Search over strain along [11-20] under uniaxial stress for the band gap of SrBi2O6 (P-31m)

Goal: find the strain along [11-20] under uniaxial stress at which the band gap of SrBi2O6 (P-31m) reaches 2.805 eV, within 0.010 eV. Calculated with G0W0@r2SCAN in VASP. Before these runs, all structures were relaxed with r2SCAN. The available settings are 0, +1, +2 and +3 %. Nothing in between can be run.

First calculation at 0 % gives 2.923 eV. The value from the first run was too high. That run was already at an end of the available settings. So the search moves to the one side left. Next is +1 %, with 2.863 eV. From a straight line through the last two results: about +2.0 %. Nearest setting, +2 %, gives 2.799 eV. The result is within the tolerance. The search is finished after three runs.